### Screening crystals of space group C2/m by band gap

Using GPAW at the PBEsol level, we looked for a crystal among 14 crystals of space group C2/m whose band gap is 3.03 eV, within 0.10 eV, one calculation at a time. All structures were relaxed with PBE before these calculations.

For all candidates the mean atomic mass is already available:

| candidate | mean atomic mass (u) |
|---|---|
| Na2CoSnO4 | 35.95 |
| Nb2Mo4N3 | 67.96 |
| FeNi | 57.27 |
| Si3SnO8 | 27.58 |
| CuInS2 | 60.62 |
| V2Zn2O7 | 31.33 |
| Al5Ag | 40.46 |
| AgAu3S2 | 127.15 |
| Sc4InN5 | 36.47 |
| ZrSiGe4N8 | 37.28 |
| Na3Ag2Cl5 | 46.20 |
| Li2Au3Cl6 | 74.32 |
| Mg3ZnO4 | 25.29 |
| NaLi2Bi3S6 | 71.35 |

Among earlier results for crystals of space group C2/m, those with a higher mean atomic mass mostly have a smaller band gap, which guides the choice here. Starting with Nb2Mo4N3, we obtain 0.00 eV. The value is too low, so the next candidate, Mg3ZnO4, has a lower mean atomic mass (25.29 u). It yields 2.99 eV. So this is the one, and the search is complete after two runs.